## Identifying a crystal with a specified ionisation energy among films that contain gallium

Which of 15 films that contain gallium has an ionisation energy of 4.653 eV, to within 0.050 eV? To answer this, candidates are calculated one after another with PBEsol, using the unnamed plane-wave code.

The mean nearest-neighbour distance of each candidate is known from earlier calculations and is listed below.

| candidate | crystal structure | film | mean nearest-neighbour distance (Å) |
|---|---|---|---|
| Ga2CO(11-20) | R3m | 8.2 Å | 1.9172 |
| GaBi(110) | zinc blende | 9.0 Å | 2.7318 |
| Ga5AsP4(11-20) | R3m | 7.8 Å | 2.3426 |
| Li3Al2GaO6(010) | C2/m | 4.3 Å | 1.8603 |
| GaIn2As3(11-20) | P3m1 | 4.2 Å | 2.4969 |
| GaAlAs2(110) | I-42d | 6.0 Å | 2.4418 |
| AgGaS2(110) | I-42d | 10.0 Å | 2.3013 |
| GaIn2AsP2(010) | Cc | 6.2 Å | 2.4175 |
| Al3GaIn2N6(10-10) | – | 9 Å, In at the surface | 1.9305 |
| GaAlSb2(110) | I-42d | 17.4 Å | 2.6447 |
| AlGaIn2P4(010) | Cm | 4.0 Å | 2.3479 |
| Ga3In3Sb2As4(010) | Cm | 19.2 Å | 2.5364 |
| Al2Ga3Sb4As(100) | Imm2 | 4.3 Å | 2.5540 |
| Ga3Sb2As(110) | Cmc2_1 | 12.4 Å | 2.5028 |
| AlGa3P2N2(010) | Cm | 3.5 Å | 1.9514 |

For films that contain gallium, a larger mean nearest-neighbour distance has mostly been accompanied by a lower ionisation energy in earlier results. This relation is used to direct the search. The search started from AlGaIn2P4(010), for which the calculated ionisation energy is 5.602 eV. The last result is too high, so a crystal with a larger mean nearest-neighbour distance was taken next: GaBi(110), with a mean nearest-neighbour distance of 2.7318 Å. It gave 4.054 eV. From a linear estimate through the last two points, a mean nearest-neighbour distance of about 2.5832 Å is expected to meet the target. Al2Ga3Sb4As(100), with 2.5540 Å, lies closest, and it gave 4.937 eV. A straight line through the last two results places the target at a mean nearest-neighbour distance of about 2.6112 Å. Of the remaining candidates, GaAlSb2(110) comes nearest, at 2.6447 Å, and it gave 4.654 eV. This identifies the crystal sought, and no further candidates need to be examined.